### Search over biaxial strain in the (001) plane for the density of ZrN (rock salt)

The question is which biaxial strain in the (001) plane brings the density of ZrN (rock salt) to 6.976 g/cm³, within 0.020 g/cm³. It is answered with r2SCAN in the unnamed code. The data set covers 0, +1.2, +2.4 and +3.6 % and no other settings.

First run: at 0 %, 7.247 g/cm³. The last value was too high. It is known that stretching a crystal usually lowers its density. The next run therefore uses +1.2 %, and the result is 7.112 g/cm³. By a straight line through the last two points, the target lies at about +2.4 %. Nearest setting: +2.4 %. Result: 6.985 g/cm³. The result is within the tolerance, so no further run is needed.

The runs are listed here in the order they were made.

<table>
<tr><th>strain (%)</th><th>density (g/cm³)</th></tr>
<tr><td>0</td><td>7.247</td></tr>
<tr><td>1.2</td><td>7.112</td></tr>
<tr><td>2.4</td><td>6.985</td></tr>
</table>